Calculations with AM05 in SIESTA are used to determine the pressure at which the maximum zone-centre phonon frequency without LO shift of TiAl (WC type) comes to 383 cm⁻¹, within a tolerance of 2 cm⁻¹. The settings available for the runs are limited to 0, 4, 8 and 12 GPa.

A first calculation at 0 GPa returns 351 cm⁻¹. An extreme setting was used for the first run, and the value it produced is too low. This leaves settings on one side only, and the natural next step is 4 GPa. That run gives 370 cm⁻¹. The linear estimate based on the two most recent runs is about 6.7 GPa. Since 8 GPa is the nearest setting available, we calculate there and find 384 cm⁻¹. This meets the target of 383 cm⁻¹ within the tolerance, and so the search is finished.